## Density of GeSiC2 (R3m) as a function of biaxial strain in the (0001) plane

This section determines the biaxial strain in the (0001) plane at which the density of GeSiC2 (R3m) reaches 4.41 g/cm³, within 0.01 g/cm³. The question is answered by calculations with PBEsol in Quantum ESPRESSO. Results can be obtained at 0, +0.8, +1.6 and +2.4 %, and at no other settings.

The search begins at 0 %, where the result is 4.48 g/cm³.

The result so far is too high. The relation that stretching a crystal usually lowers its density determines the side on which the search continues, and the calculation at +1.6 % yields 4.35 g/cm³.

Drawing a straight line through the two most recent runs gives an estimate of about +0.86 %. Of the available settings, +0.8 % lies nearest, and the run there gives 4.42 g/cm³.

With this result the target of 4.41 g/cm³ is met within the tolerance, and the search is complete.